## Finding the pressure at which Rh (fcc) reaches a given elastic constant C44

At which pressure does the elastic constant C44 of Rh (fcc) come to 254.07 GPa, within 3.00 GPa? This is found out here by a series of calculations with PET-OMAD-S, carried out in UPET. For this question, the settings at which runs can be carried out are 0, 5, 10, 15 and 20 GPa, and no others.

At 0 GPa, the first run gives 200.73 GPa.

The first run was made at an end of the range, and the value obtained was too low. Only the settings on one side therefore remain, so 10 GPa is tried next. It gives 237.69 GPa.

By a linear estimate through the last two points, about 14.4 GPa would be needed. The run is therefore made at 15 GPa, the nearest available setting, and gives 255.10 GPa.

This is within the tolerance, so the search is complete.